Goal: find one of 9 crystals that contain silver with an effective electron mass of 0.67 mₑ, within 0.03 mₑ. Candidates are calculated one by one with PBEsol in SIESTA. Structure relaxation was done with HSE06 prior to the calculations listed here.

The following table gives the known band gap of the candidates. All values are from earlier calculations.

| candidate | band gap (eV) |
|---|---|
| CdAg2SiTe4 (I-42m) | 0.301 |
| Zn2AlAgSe4 (I-42m) | 1.121 |
| Zn2GaAgSe4 (I-42m) | 0.740 |
| Ag4WMoO8 (F-43m) | 1.744 |
| Zn4AlGaAg2Se8 (Amm2) | 0.907 |
| ScAgSeS (R3m) | 1.079 |
| Ag2WO4 (spinel) | 1.586 |
| GaAg2BS4 (I-4) | 1.704 |
| MgAg2SiTe4 (I-4) | 0.970 |

Among crystals that contain silver, a larger band gap mostly goes with a larger effective electron mass. Earlier results show this, and the search uses it.

The search begins with Zn2AlAgSe4, which gives 0.11 mₑ.

This is too low. So a crystal with a larger band gap is next: Ag4WMoO8, with 1.744 eV. It gives 0.82 mₑ.

Linear estimate: a band gap of about 1.612 eV. Nearest remaining candidate: Ag2WO4 (1.586 eV). Result: 0.68 mₑ.

This is the crystal the search looked for.